Which of 12 crystals of the NiAs type has a Young's modulus of 207.16 GPa, within 5.00 GPa? The Young's modulus is calculated with PBEsol in GPAW, one candidate at a time. The table below collects the formation energy for every candidate, as found in earlier calculations.

| candidate | formation energy (eV/atom) |
|---|---|
| ZrSe | -1.43 |
| ScSe | -1.69 |
| TaAs | -0.52 |
| NiBi | -0.07 |
| GeTe | -0.04 |
| PdTe | -0.38 |
| NiSe | -0.29 |
| PtBi | -0.27 |
| NiSb | -0.32 |
| TiSi | -0.41 |
| HgTe | -0.02 |
| MnS | -0.58 |

The choice is guided by a trend seen earlier for crystals of the NiAs type. Those with a higher formation energy mostly show a lower Young's modulus.

1. First calculated: TiSi, giving 102.59 GPa.
2. The result is too low. We move to a crystal with a lower formation energy, ZrSe (-1.43 eV/atom), which gives 203.76 GPa.

So this crystal meets the target 207.16 GPa, and no further candidates need to be checked.